## Locating a required mean nearest-neighbour distance among crystals of three elements

Among 12 crystals of three elements, a crystal with a mean nearest-neighbour distance of 2.315 Å, within 0.030 Å, is sought. Candidates are calculated one after another with PET-MAD-S 1.6, using UPET 0.3.1.

The table below gives the known mean atomic mass of every candidate.

<table>
<tr><th>candidate</th><th>structure</th><th>mean atomic mass (u)</th></tr>
<tr><td>K2PtC2</td><td>P-3m1</td><td>59</td></tr>
<tr><td>Lu2Cl3F3</td><td>P-6m2</td><td>64</td></tr>
<tr><td>InAu3Ge4</td><td>P-3m1</td><td>125</td></tr>
<tr><td>Si3GeC2</td><td>Imm2</td><td>30</td></tr>
<tr><td>B4PN3</td><td>Cm</td><td>15</td></tr>
<tr><td>Hf4AlGa</td><td>P4/mcc</td><td>135</td></tr>
<tr><td>ZnCd4Te5</td><td>R3m</td><td>115</td></tr>
<tr><td>HfNbP2</td><td>P-6m2</td><td>83</td></tr>
<tr><td>Li4AgBr5</td><td>I4/mmm</td><td>54</td></tr>
<tr><td>GaAgO2</td><td>P6_3/mmc</td><td>52</td></tr>
<tr><td>BaSrMg2</td><td>Cm</td><td>68</td></tr>
<tr><td>Mg3CdTe4</td><td>P-43m</td><td>87</td></tr>
</table>

Earlier results for crystals of three elements show that those with a higher mean atomic mass mostly have a larger mean nearest-neighbour distance. This guides the choice of candidates.

1. The search starts with Li4AgBr5, for which the calculation gives 2.716 Å.
2. The result lies above the target. Moving to a lower mean atomic mass, the next candidate is B4PN3 (15 u), which gives 1.626 Å.
3. On a linear estimate from the last two results, the target corresponds to a mean atomic mass of about 40 u. The nearest remaining candidate is Si3GeC2, with 30 u. It gives 1.989 Å.
4. Joining the last two results by a straight line places the target near a mean atomic mass of 43 u. Among the candidates left, GaAgO2 (52 u) is the closest, and its calculation yields 2.021 Å.

This concludes the search without a suitable crystal. The computed values, read together with the search rule, indicate that the wanted mean atomic mass lies between 52 u and 54 u. The list of untried candidates contains none in that range. The nearest result was 2.021 Å, found for GaAgO2.